### Share of Nb replaced by Hf required for a target lattice parameter c of Nb4AsP3 (C2)

Target: a lattice parameter c of 4.7774 Å for Nb4AsP3 (C2), within 0.0010 Å, set by share of Nb replaced by Hf. Runs use PET-MAD-S 1.6 in UPET 0.3.1. Settings other than 0, 6.25, 12.5 and 25 % are not available.

At 12.5 %, the first result is 4.7914 Å.

Too high. One run gives no direction, so a second is made at 25 %: 4.8056 Å.

A straight line through the last two runs reaches the target at about 0.2 %. The nearest available setting, 0 %, gives 4.7773 Å.

This meets the target within the tolerance, and no further runs are needed.